### The band gap of crystals of space group R32 and the search for a wanted value

Which of 17 crystals of space group R32 has a band gap of 5.03 eV, within 0.20 eV? Calculations with r2SCAN in VASP 6.6.1 answer this, one candidate at a time. Before these calculations were made, the structures had been relaxed with a different method, PBE.

The candidates are listed below together with their mean atomic mass, which is known already.

| candidate | mean atomic mass (u) |
|---|---|
| YAlO3 | 32.78 |
| Nb3V3As2 | 72.67 |
| Ti2NbPbO6 | 49.18 |
| LaSc3B4O12 | 25.45 |
| AlGaS3 | 38.58 |
| Al2GaInO6 | 33.45 |
| KLiNb2O6 | 32.78 |
| SrLaSn2O6 | 55.99 |
| AlGaSe3 | 66.72 |
| AlGaO3 | 28.94 |
| Na3W5 | 123.52 |
| SrSc2TiO6 | 32.14 |
| W2MoC3 | 83.28 |
| Mn6TeSe5 | 71.01 |
| YAl2InO6 | 35.37 |
| LaFe2SbO6 | 46.84 |
| LaYAl2O6 | 37.78 |

Earlier results for crystals of space group R32 show that those with a higher mean atomic mass mostly have a smaller band gap. This guides the choice among the candidates.

1. For the first candidate, KLiNb2O6, the band gap is found to be 2.26 eV.
2. The value is below the target, and the next candidate is therefore LaSc3B4O12, whose mean atomic mass of 25.45 u is lower. Its result is 4.87 eV.

This meets the target 5.03 eV within the tolerance, and the search among the crystals concludes after two runs.